### The strain along [110] under uniaxial stress at which MgH2 (rutile) reaches a target uniaxial stress

Which strain along [110] under uniaxial stress yields a uniaxial stress of -0.5 GPa (within 0.1 GPa) for MgH2 (rutile)? We answer with PBEsol calculations in VASP. The set of possible settings consists of -1, -0.5, +0.5 and +1 % and nothing in between.

The first run, at +1 %, gives 1.0 GPa.

The current result is too high. We use the fact that more stretching needs more tensile stress and choose -0.5 % as the next setting. This run gives -0.5 GPa. With this run the target -0.5 GPa is met within the tolerance. The search is complete after two runs.